For FeNi (P4/mmm), I'm looking for the thickness of a film with (110) faces that gives a mean nearest-neighbour distance of 2.451 Å ± 0.001 Å, using PBEsol in VASP 6.6.1. The settings we could run are 3.5, 7, 10.5 and 14 Å. Nothing in between was computed.

Run 1 at 10.5 Å comes out at 2.448 Å. The value is below the target, but one run says nothing about the slope. A second run at 14 Å gives 2.451 Å. That is within the tolerance, so the search stops here.